Selecting among crystals that contain barium by their formation energies

I ask which of 16 crystals that contain barium has a formation energy of −1.177 eV/atom, within 0.100 eV/atom, and calculate the formation energy one candidate at a time with r2SCAN in the unnamed code. From earlier calculations, I have the following values of volume per atom for the candidates.

| candidate | structure | volume per atom (Å³) |
|---|---|---|
| Ba2FeBiO6 | Fm-3m | 14.2 |
| Ba3Tl2O6 | I4/mmm | 18.4 |
| Ba6Ni5Se15 | R32 | 25.9 |
| Ba3N | P6_3/mcm | 46.0 |
| Ba2SnPbO6 | Fm-3m | 14.9 |
| BaCa5 | C2/m | 46.4 |
| BaLaAgTeO6 | F-43m | 14.6 |
| BaWO4 | I4_1/a | 16.8 |
| BaZr2SnO6 | I-42m | 14.4 |
| Ba2Na4SrCaBi4 | C2/m | 34.1 |
| BaMgSi3 | I-4m2 | 22.5 |
| BaLiLaTeO6 | F-43m | 12.8 |
| Ba2TiMoO6 | Fm-3m | 13.0 |
| BaHfH6 | R-3m | 9.2 |
| Ba4Se3S5 | P1 | 31.3 |
| Ba2SrV3O9 | P-3m1 | 11.9 |

Since earlier results for crystals that contain barium mostly pair a larger volume per atom with a higher formation energy, I use the volume per atom to pick which candidate to try. A first calculation for Ba3Tl2O6 yields −1.943 eV/atom. Since the value is too low, the next candidate should have a larger volume per atom. I take Ba6Ni5Se15 (25.9 Å³), which yields −1.112 eV/atom. The value agrees with −1.177 eV/atom within the tolerance, so this crystal is the answer to the search.